The question is which of 11 crystals of space group I-42m has a transverse speed of sound of 4.44 km/s, within 0.05 km/s. I calculate the transverse speed of sound with PBEsol in GPAW 26.7.0, one candidate at a time. The candidates and their mean nearest-neighbour distances, taken from earlier calculations, are listed below.

| candidate | mean nearest-neighbour distance (Å) |
|---|---|
| Ga2CdGeAs4 | 2.4714 |
| Ga2CdSnAs4 | 2.5173 |
| Zn2GaCuS4 | 2.2939 |
| Rb2GaInSe4 | 2.7109 |
| Mg2AlAgSe4 | 2.4695 |
| In2CdSiAs4 | 2.4687 |
| Ga2CdSiAs4 | 2.4238 |
| Ga2CdPbAs4 | 2.5307 |
| AlAgHg2Te4 | 2.6964 |
| Mg2AlCuSe4 | 2.4495 |
| B4Sb2AsP | 2.0673 |

Earlier results for crystals of space group I-42m show that those with a larger mean nearest-neighbour distance mostly have a lower transverse speed of sound. This relation guides the choice among the candidates. Starting with Ga2CdGeAs4, I obtain a transverse speed of sound of 2.53 km/s. That is too low, so the next candidate should have a smaller mean nearest-neighbour distance. I chose B4Sb2AsP, whose mean nearest-neighbour distance is 2.0673 Å. It gives 4.46 km/s. I stopped after two runs, since B4Sb2AsP gives 4.46 km/s and so meets the target.